Which of 11 crystals that contain oxygen has a density of 8.0 g/cm³, within 0.2 g/cm³? Candidates are calculated one by one with PBE in CP2K 2026.2. Known mean atomic mass for each candidate:

\begin{tabular}{lrr}
\hline
candidate & structure & mean atomic mass (u) \\
\hline
WGeO4 & P2/c & 53.41 \\
LaLuY2O6 & Pm & 58.77 \\
Lu2Hf2O7 & Fd-3m & 74.45 \\
PbAs2O6 & P-31m & 50.34 \\
Mg3Cd2O5 & I-4m2 & 37.77 \\
GeSnO4 & C2 & 42.56 \\
GeO2 & C222\_1 & 34.88 \\
Cs2AuPtO6 & Fm-3m & 75.39 \\
ZrGe3O8 & P2/m & 36.43 \\
Sr2ZrPbO6 & P4mm & 56.97 \\
MgO & Pm-3n & 20.15 \\
\hline
\end{tabular}

Guide for the selection: in earlier results for crystals that contain oxygen, mean atomic masses and densities mostly rise together.

GeSnO4 is run first and gives 3.5 g/cm³. This lies below the target. A crystal with a higher mean atomic mass is tried next: Cs2AuPtO6, at 75.39 u. The result is 7.9 g/cm³. This crystal is the one the search was looking for.